# Screening crystals of space group P4/nmm by density

Calculations with SevenNet-0+D3(BJ) in SevenNet are run on 10 crystals of space group P4/nmm, one after the other, until one has a density of 5.77 g/cm³ within 0.10 g/cm³. The mean atomic mass of each candidate is already known. It is listed below.

| candidate | mean atomic mass (u) |
|---|---|
| BaSrZrSnO6 | 53 |
| LaZnPO | 63 |
| CsRbS | 83 |
| NbPO5 | 29 |
| BiClO | 87 |
| LaTeF | 95 |
| RbLiS | 41 |
| SrZnPF | 51 |
| LaZnSbO | 86 |
| LiInO2 | 38 |

In earlier results for crystals of space group P4/nmm, mean atomic mass and density mostly rise together. We pick candidates with this in mind.

The search begins with BiClO. The calculated density is 7.77 g/cm³. The result exceeds the target. We move to BaSrZrSnO6, with a lower mean atomic mass of 53 u, and get 6.12 g/cm³. Too high. Next is SrZnPF, whose mean atomic mass is lower at 51 u. The result is 4.76 g/cm³. The search stopped after three runs. According to the results and the search rule, the wanted mean atomic mass lies between 51 u and 53 u. No untried candidate has a mean atomic mass in this range. The closest result was 6.12 g/cm³, for BaSrZrSnO6.